The task: find the biaxial strain in the (0001) plane that gives WS2 (P6_3/mmc) a phonon-limited hole mobility at 300 K of 1002 cm²/(V s), within 20 cm²/(V s). We use r2SCAN+D3(BJ) in VASP. The mobility also draws on other calculations: HSE06 bands from VASP, and GGA electron–phonon couplings from Quantum ESPRESSO. The available runs use -0.75, 0, +0.75 and +1.5 %, and nothing lies in between.

We start at −0.75 % and obtain 743 cm²/(V s).

The search starts at the end of the available range, but the value there is too low. As a result, every remaining candidate lies on one side, and +0.75 % comes next. It yields 1007 cm²/(V s).

That is close enough to the target of 1002 cm²/(V s), and the search ends here.